### Selecting a crystal with a prescribed surface energy from films with (10-10) faces

The task is to identify which of 11 films with (10-10) faces reaches a surface energy of 2.289 J/m² within 0.100 J/m². Calculations with PBEsol in GPAW treat one candidate at a time.

The table below lists the mean nearest-neighbour distance of every candidate, taken from earlier calculations.

| candidate | crystal structure | film | mean nearest-neighbour distance (Å) |
|---|---|---|---|
| Cu(10-10) | hcp | 13.1 Å | 2.493 |
| AlGa(10-10) | R-3m | 5.0 Å | 2.623 |
| ScAgGe(10-10) | P-62m | 13.8 Å | 2.665 |
| Ta2C(10-10) | CdI2 type | 5.4 Å | 2.113 |
| Ta2NbC3(10-10) | P-3m1 | 5.4 Å | 2.040 |
| InAs(10-10) | wurtzite | 11.1 Å | 2.603 |
| WMoSi2(10-10) | P-3m1 | 5.4 Å | 2.467 |
| PtPb(10-10) | NiAs type | 3.7 Å | 2.754 |
| AlN(10-10) | wurtzite | 5.4 Å | 1.801 |
| TaMoN2(10-10) | P-3m1 | 9.9 Å | 2.129 |
| RbZnBr3(10-10) | P6_3/mmc | 6.4 Å | 2.752 |

Among films with (10-10) faces, a larger mean nearest-neighbour distance mostly goes with a smaller value of surface energy, according to earlier results. The search makes use of this.

Starting with Ta2C(10-10), the surface energy is found to be 3.842 J/m².

The result lies above the target. The search therefore moves to Cu(10-10), whose mean nearest-neighbour distance is larger at 2.493 Å, and obtains 1.713 J/m².

A straight line through the last two results places the target at a mean nearest-neighbour distance of about 2.390 Å. Of the remaining candidates, WMoSi2(10-10) comes closest with 2.467 Å, and it gives 2.309 J/m².

This crystal fulfils the condition, which concludes the search.